Here we search for the strain along [1-100] under uniaxial stress that brings the density of TaNbN2 (P-6m2) to 11.381 g/cm³, to within 0.010 g/cm³. Each trial is a calculation with PBE in VASP 6.6.1. Only 0, +1.2, +2.4 and +3.6 % are available as settings for the runs, and any answer must be chosen from among them.

We begin with a first run at 0 %, which gives 11.454 g/cm³. Because the current value is too high, we need to push it the other way. Here a basic physical fact helps: stretching a crystal usually lowers its density. Following it, we choose +1.2 % and obtain 11.375 g/cm³. This is close enough to 11.381 g/cm³ to count as a match, so no further runs are needed. In total we made two runs.